Finding a crystal with a given electron affinity among sheets that contain platinum

Using PBEsol in Quantum ESPRESSO, we calculate the electron affinity of 8 sheets that contain platinum one at a time until we find one that reaches 6.7 eV within 0.1 eV.

The following table summarises the mean nearest-neighbour distance for all candidates, as obtained in earlier calculations.

| candidate | mean nearest-neighbour distance (Å) |
|---|---|
| NiPtO4 | 1.9038 |
| Pt2SnTe2Se2S2 | 2.4963 |
| Pt2SnTe4S2 | 2.5423 |
| PtSnS4 | 2.4114 |
| HfPt2SnS8 | 2.4144 |
| Pt2SnSe4S2 | 2.4535 |
| PtS2 | 2.3751 |
| ZrPtSe2S2 | 2.4532 |

Since earlier results for sheets that contain platinum mostly pair a larger mean nearest-neighbour distance with a smaller electron affinity, we can use the mean nearest-neighbour distance to steer the search among these candidates.

1. Beginning with ZrPtSe2S2, we find an electron affinity of 5.0 eV.
2. Since the value is too low, the search turns to a smaller mean nearest-neighbour distance, choosing NiPtO4 (1.9038 Å). It gives 6.7 eV.

That falls within the tolerance, so the search ends here with this crystal after two runs.